The strain along [001] under uniaxial stress at which Rb2CaMgF6 (Fm-3m) reaches a target transverse strain

We want to find the strain along [001] under uniaxial stress at which the transverse strain of Rb2CaMgF6 (Fm-3m) reaches -0.22 %, within 0.02 %. We answer this with calculations using PET-OMat-S in UPET. The runs are limited to -1, -0.5, +0.5 and +1 %.

At -0.5 %, the first run gives 0.12 %.
It is known that a crystal that is stretched in one direction usually shrinks across it. The current value is too high, so the next setting was +0.5 %. This run gave -0.11 %.
A linear estimate from the last two runs gives about +0.98 %. The closest setting we have is +1 %. The run there gives -0.22 %.
This result is within the tolerance. The search took three runs in total.

All the runs described above are listed here in order.

```
strain (%)	transverse strain (%)
-0.5	0.12
0.5	-0.11
1	-0.22
```